At what share of S replaced by Sb does the film height of HfS2 (sheet) come to 3.510 Å, within a tolerance of 0.008 Å? This is settled by calculations at the PBE level in VASP 6.6.1. Calculations are, however, available only at 0, 4.17, 7.14 and 12.5 %, so the answer must be drawn from these settings alone.

The calculation at 4.17 % returns 3.491 Å.

To learn how the value responds, a second calculation is carried out at 7.14 %, the first having come out too low. It yields 3.494 Å.

The change was in the right sense but too small, and 12.5 %, beyond the last setting, is tried next. This yields 3.532 Å.

Thus no available setting reproduces the target of 3.510 Å to within the tolerance. It lies between the values obtained for the adjacent settings 7.14 % and 12.5 %. The closer is 7.14 %, with 3.494 Å, and interpolating in a straight line between the two gives about 9.4 %.